Among 11 crystals that contain selenium, we seek one with an elastic constant C11 of 165.51 GPa ± 3.00 GPa, computing candidates in turn with LDA using CP2K.

From earlier calculations, the candidates have the following volumes per atom:

| candidate | structure | volume per atom (Å³) |
|---|---|---|
| Bi2SbSe3 | P3m1 | 27.62 |
| NiSe | rock salt | 14.30 |
| ZnCd2Se3 | P3m1 | 25.55 |
| ZrTiSe4 | P-3m1 | 21.85 |
| Ge2SeS | P4/mmm | 19.82 |
| GeSn2Se6 | P-31m | 23.83 |
| BiSb3Se6 | R3m | 25.99 |
| GaSe | P-6m2 | 23.69 |
| SnPb3Te3Se | P4/mmm | 30.42 |
| Zn2TeSe | P3m1 | 24.56 |
| Zn2Sn2TeSe3 | P4/mmm | 22.95 |

Earlier results show that crystals that contain selenium with a larger volume per atom mostly have a lower elastic constant C11. The selection follows this trend. Zn2TeSe is tried first, with an elastic constant C11 of 100.17 GPa. Too low. A smaller volume per atom is needed, so Ge2SeS (volume per atom 19.82 Å³) is calculated, giving 141.77 GPa. To raise the result, the next candidate has a smaller volume per atom: NiSe at 14.30 Å³, yielding 198.84 GPa. The search ends without a match. The results so far and the guiding rule place the wanted volume per atom between 14.30 Å³ and 19.82 Å³, but no untried candidate falls in this interval. The closest result is that of Ge2SeS, at 141.77 GPa.